This work finds, by LDA calculations with VASP, the share of Ge replaced by Si for which the formation energy of ZnGeN2 (Pna2_1) equals -1.1161 eV/atom to within 0.0300 eV/atom. Runs are available at 0, 25, 50, 75 and 100 % and at no intermediate values.

Initially, at 75 %, the value is -0.9657 eV/atom. Above target after one run, the search continues at 25 %, with a result of -0.6618 eV/atom. Following a straight line through the latest pair of runs points to roughly 100 %. The calculation at 100 % returns -1.1213 eV/atom. Since this matches the target of -1.1161 eV/atom within the tolerance, no further runs are needed.